## Setting the density of ZrTiPb2O6 (P4/mmm) by pressure

At what pressure does the density of ZrTiPb2O6 (P4/mmm) reach 8.161 g/cm³, within 0.020 g/cm³? Calculations with MACE-MPA-0 in MACE answer this. The available settings are 0, 2.5, 5 and 7.5 GPa. No others can be computed.

We start at 5 GPa and get 8.059 g/cm³. So far the result is too low. We know that pressure raises the density. That points to 7.5 GPa, which gives 8.167 g/cm³. The target is 8.161 g/cm³, and this result lies within the tolerance. We stop here.